Target: a mean nearest-neighbour distance of 1.8356 Å for TeSeO6 (R-3), within 0.0006 Å. Variable: strain along [0001] under uniaxial stress. Method: PBEsol in VASP. The set of possible settings is fixed. It consists of -1.2, 0, +1.2 and +2.4 %.

The first run is at +2.4 %. It gives 1.8374 Å.

Because stretching a crystal usually moves its atoms apart and the current value is too high, the next setting to try is +1.2 %. This yields 1.8342 Å. No setting meets the tolerance. +1.2 % and +2.4 % are neighbouring settings. The target 1.8356 Å lies between their results, but neither result is close enough. The closer one is +1.2 %, with 1.8342 Å. A straight line between the two results reaches the target at about +1.7 %.